Finding the biaxial strain in the (001) plane that gives HfNb3O8 (Pmmm) the wanted mean nearest-neighbour distance

Using VASP 6.6.1 with r2SCAN, I searched for the biaxial strain in the (001) plane at which the mean nearest-neighbour distance of HfNb3O8 (Pmmm) comes to 2.020 Å, within 0.001 Å. Calculations were possible at -0.8, 0, +0.8 and +1.6 %, and at no other settings.

First run at 0 %: 2.031 Å. The value so far is too high. Since stretching a crystal usually moves its atoms apart, the next run goes to -0.8 %, which gives 2.020 Å. This one is inside the tolerance, and the search ends with two runs.